## Finding a wanted bulk modulus among crystals of space group Cmmm that contain selenium

In this section I look among 9 crystals of space group Cmmm that contain selenium for one whose bulk modulus is 53.31 GPa, to within 4.00 GPa. Each candidate was calculated in turn with PET-OMat-S, using UPET. Earlier calculations provide the volume per atom of every candidate, and I collect them here.

| candidate | volume per atom (Å³) |
|---|---|
| Pb4TeSeS2 | 30.015 |
| SnPb3Se4 | 29.484 |
| Ge4SeS3 | 20.790 |
| MoSe2O9 | 13.440 |
| NbAlSe2O2 | 15.913 |
| MoSeO4 | 11.981 |
| Mg3PbSe2S2 | 21.943 |
| Rb2Pt3Se2S2 | 27.863 |
| Ge3SnSe4 | 23.975 |

My choice is guided by earlier results for crystals of space group Cmmm that contain selenium, in which those with a larger volume per atom mostly show a lower bulk modulus.

1. The first candidate is Mg3PbSe2S2, with a bulk modulus of 59.73 GPa.
2. As the value is too high, I went on to Ge3SnSe4, whose volume per atom of 23.975 Å³ is larger. The calculation gives 54.39 GPa.

That matches the target of 53.31 GPa, and the search among the crystals is complete.